Target: a formation energy of -1.887 eV/atom, within 0.060 eV/atom, among 12 crystals that contain lutetium. Each candidate is calculated separately with PET-MAD-S 1.6 in UPET.

Table: mean nearest-neighbour distance of the candidates, from earlier calculations.

| candidate | mean nearest-neighbour distance (Å) |
|---|---|
| LuAl8Cu4 (I4/mmm) | 2.6028 |
| LuHfNbAl (Pmm2) | 2.9942 |
| LuCuPF (R3m) | 2.2691 |
| Lu3InC (Pm-3m) | 2.5671 |
| LuYZnOs (F-43m) | 2.9576 |
| LuTaZnPt (P4mm) | 2.8038 |
| Lu6InAu (Pm-3) | 2.9816 |
| LuScInN3 (I4mm) | 2.2677 |
| LuZnCuAs2 (P3m1) | 2.5345 |
| Lu4AsPSe3 (P-6m2) | 2.7555 |
| LuTaN2F2 (P-4m2) | 2.0675 |
| LuCuSeS (I4_1md) | 2.4696 |

Trend for crystals that contain lutetium from earlier results: larger mean nearest-neighbour distance, mostly higher formation energy. The search follows this trend.

LuYZnOs is taken first. Result: -0.395 eV/atom. This is too high, so a crystal with a smaller mean nearest-neighbour distance is next: LuCuPF, with a mean nearest-neighbour distance of 2.2691 Å. It gives -1.891 eV/atom. This crystal satisfies the tolerance for the target value -1.887 eV/atom, which ends the search after two runs.